The task is to pick from 11 crystals that contain sulfur one whose Young's modulus is 35.0 GPa, to within 3.0 GPa. I run PET-MAD-S 1.6 calculations in UPET for one candidate after another.

Earlier calculations give the volume per atom of each candidate, as listed below.

| candidate | structure | volume per atom (Å³) |
|---|---|---|
| Cd4TeS3 | P3m1 | 27.54 |
| CuAg3Sb4S8 | Pm | 23.16 |
| NaLuSeS | I4_1md | 22.41 |
| Pb4Te2SeS | C2/m | 31.55 |
| TaNbS2F4 | P4/mmm | 19.42 |
| La2TiS2N2 | P-6m2 | 19.08 |
| Ba2Se3S | P1 | 32.72 |
| Zr2SN2 | P6_3/mmc | 14.60 |
| Mg3ZnCd2Se3S3 | Cm | 24.65 |
| In2Cu2SeS3 | C2 | 21.99 |
| Ag10P2S8ICl3 | Cm | 22.11 |

In earlier results for crystals that contain sulfur, the Young's modulus is mostly lower when the volume per atom is larger. This tells me which candidate to try.

My first choice is TaNbS2F4, which gives 112.6 GPa. Too high. I move to a larger volume per atom and choose Pb4Te2SeS (31.55 Å³), which gives 57.0 GPa. To bring the value down I need a larger volume per atom, so I calculate Ba2Se3S (32.72 Å³) and find 32.7 GPa. This is the crystal I was looking for, found after three runs.